Using MS-PBEl in VASP, we calculate the formation energy of 12 crystals that contain vanadium one by one until a value of -0.19 eV/atom, within 0.03 eV/atom, is found. The table below lists the volume per atom of each candidate, as known from earlier calculations.

| candidate | volume per atom (Å³) |
|---|---|
| V3Mo (Fm-3m) | 13.86 |
| V6SnPb (Pm-3) | 15.36 |
| V2Si3Ge (Amm2) | 13.12 |
| VW2N3 (R32) | 9.70 |
| V2In (I4/mmm) | 15.95 |
| TaVAl6 (P4/mmm) | 15.28 |
| V2Ga (I4/mmm) | 13.81 |
| NbVN2 (P3m1) | 11.90 |
| V2Al (I4/mmm) | 14.21 |
| V3Ga2WC2 (P3m1) | 12.21 |
| V6CN2 (P-31m) | 10.60 |
| V6AlSn (Pm-3) | 14.46 |

The search is guided by a trend seen in earlier results for crystals that contain vanadium, namely that those with a larger volume per atom mostly also have a higher formation energy.

1. The first candidate is V6CN2. Its formation energy is -0.80 eV/atom.
2. The result lies below the target, and we therefore turn to a crystal with a larger volume per atom: V6SnPb, whose volume per atom is 15.36 Å³. It gives 0.00 eV/atom.
3. If the value changed linearly with the volume per atom, the target would lie at about 14.23 Å³. Of the candidates still open, V2Al (14.21 Å³) is the closest, and it gives -0.20 eV/atom.

This value lies within the tolerance of the target, so this crystal is the one we were looking for.